The goal is to find the biaxial strain in the (11-20) plane at which the mean nearest-neighbour distance for Al3GaO6 (R3) comes to 1.876 Å, within 0.001 Å. I ran PBEsol calculations in VASP at several settings. Only -1.5, -0.75, 0, +0.75 and +1.5 % are available as settings for the runs, so intermediate values can't be checked directly.

The first setting tried is +1.5 %, which gives 1.878 Å.
As the value is too high and stretching a crystal usually moves its atoms apart, the search shifts to +0.75 %. That run gave 1.876 Å.
This one is inside the tolerance, which ends the search.